We look for a crystal with a minimum direct gap of 1.59 eV, within 0.10 eV. There are 16 films that contain boron to choose from. Each candidate is calculated on its own, with r2SCAN in VASP. For each candidate, the mean nearest-neighbour distance is known from earlier work. Here are the values.

| candidate | crystal structure | film | mean nearest-neighbour distance (Å) |
|---|---|---|---|
| AlBSb2(11-20) | R3m | 8.0 Å | 2.3699 |
| BPS4(100) | I-4 | 7.9 Å | 1.9333 |
| BAs(110) | zinc blende | 16.9 Å | 2.0527 |
| BN(110) | zinc blende | 7.7 Å | 1.5111 |
| B3SbAs2(010) | Imm2 | 20.9 Å | 2.0975 |
| InBP2(11-20) | P3m1 | 7.2 Å | 2.0887 |
| Al2InBP4(11-20) | P3m1 | 3.8 Å | 2.1656 |
| B2PN(11-20) | R3m | 5.8 Å | 1.5728 |
| BSb(110) | zinc blende | 7.4 Å | 2.2351 |
| B5Sb2AsP2(11-20) | R3m | 3.4 Å | 1.9499 |
| AlBN2(11-20) | P3m1 | 10.0 Å | 1.5958 |
| Al2BAs3(010) | Imm2 | 22.8 Å | 2.2252 |
| AlBSbN(11-20) | P3m1 | 6.8 Å | 1.7751 |
| Ga2BAs3(11-20) | P3m1 | 5.8 Å | 2.2460 |
| NaBF4(001) | Cmcm | 10.4 Å | 1.5479 |
| B2Te5(100) | I4/m | 7.6 Å | 2.3397 |

For films that contain boron, earlier results show that a larger mean nearest-neighbour distance mostly goes with a smaller minimum direct gap. We use this to pick the next candidate.

The first candidate is BSb(110). The calculation gives 1.16 eV. The result is too low. Next comes a crystal with a smaller mean nearest-neighbour distance. We take Al2InBP4(11-20) (2.1656 Å) and get 1.58 eV. This matches the target of 1.59 eV. The search ends here.